**Finding the pressure at which ZrHfCl8 (P2) reaches a target volume per atom**

For ZrHfCl8 (P2), which pressure brings the volume per atom to 24.6 Å³, within 0.3 Å³? We calculate it with PBE+D3(BJ), using VASP. Any run has to use one of 0, 2, 4 and 8 GPa. Settings in between are not available.

At 0 GPa the result is 27.4 Å³.

So far the result is too high. The physics helps here: pressure lowers the volume per atom. Following that, we run 4 GPa and obtain 23.0 Å³.

Fit a straight line to the last two results and the target lands at roughly 2.5 GPa. At 2 GPa, the nearest setting, we get 24.5 Å³.

That is within the tolerance, so the search stops here.